### Choosing among hafnium-doped crystals by change in volume per atom

In this exercise, the change in volume per atom of 10 hafnium-doped crystals is calculated one candidate at a time, using r2SCAN in GPAW 26.7.0, until one comes within 0.06 % of 0.85 %. The table below lists the distance to the site's neighbours of every candidate, taken from earlier calculations.

| candidate | crystal structure | defect | mean distance to neighbours (Å) |
|---|---|---|---|
| TaNbVC3 | P3m1 | Hf-doped, cell of 24 atoms | 2.2310 |
| TaNbP4 | Cm | Hf-doped, cell of 36 atoms | 2.8080 |
| ZrV2 | cubic Laves | Hf-doped, cell of 24 atoms | 3.0542 |
| NbSi2 | P6_422 | Hf-doped, cell of 27 atoms | 2.7453 |
| TaNbVN3 | P3m1 | Hf-doped, cell of 24 atoms | 2.2439 |
| YC2 | Immm | Hf-doped, +1% biaxial strain in the (100) plane, cell of 24 atoms | 2.5303 |
| TaNbC2 | P4/mmm | Hf-doped, cell of 32 atoms | 2.2552 |
| ZrCo2Si2 | I4/mmm | Hf-doped, cell of 25 atoms | 2.9580 |
| NbP | I4_1md | Hf-doped, cell of 36 atoms | 2.5876 |
| TiTaAlC | P-3m1 | Hf-doped, cell of 32 atoms | 2.2100 |

For hafnium-doped crystals, previous calculations suggest that as the distance to the site's neighbours rises, the change in volume per atom tends to fall. We choose the next candidate on that basis.

1. For Hf-doped TaNbC2, the first candidate, the calculated change in volume per atom is 0.66 %.
2. Since the value is too low, we try Hf-doped TiTaAlC, whose distance to the site's neighbours is smaller at 2.2100 Å. The result is 1.20 %.
3. To bring the value down, we pick a crystal with a larger distance to the site's neighbours: Hf-doped TaNbVN3, at 2.2439 Å. This gives 0.85 %.

The target of 0.85 % is met within the tolerance, so this is the crystal we wanted.